Selecting from crystals of space group R-3m by maximum zone-centre phonon frequency without LO shift

This search goes through 10 crystals of space group R-3m to find one with a maximum zone-centre phonon frequency without LO shift of 912 cm⁻¹ within 30 cm⁻¹. The calculations use PBEsol in Quantum ESPRESSO 7.5, one crystal at a time. Each candidate's mean atomic mass, which is known beforehand, is given below.

| candidate | mean atomic mass (u) |
|---|---|
| CoAgO2 | 49.70 |
| B6As | 19.97 |
| ScAl2GaN4 | 28.08 |
| SrMgTe2 | 91.78 |
| LiInSe2 | 69.93 |
| NaYS2 | 44.00 |
| Al2SbP | 51.67 |
| GaCuO2 | 41.32 |
| MgHgS2 | 72.25 |
| Sr2BBrN2 | 48.99 |

In earlier results for crystals of space group R-3m, crystals with a higher mean atomic mass were mostly found to have a lower maximum zone-centre phonon frequency without LO shift. This is taken into account when selecting the next candidate.

A first calculation, for LiInSe2, yields 271 cm⁻¹.

To bring the value up, we go to a lower mean atomic mass. The candidate GaCuO2, at 41.32 u, gives 712 cm⁻¹.

From a linear estimate through the last two results, the target lies near a mean atomic mass of 28.34 u. The closest remaining candidate is ScAl2GaN4, at 28.08 u, which gives 758 cm⁻¹.

The result lies below the target. We therefore move to a lower mean atomic mass and calculate B6As (19.97 u), which yields 1016 cm⁻¹.

According to the search rule and the results of the four runs made so far, the wanted mean atomic mass lies between 19.97 u and 28.08 u. None of the crystals not yet tried lies in that range. The search therefore ends without a match, the closest result being that of B6As at 1016 cm⁻¹.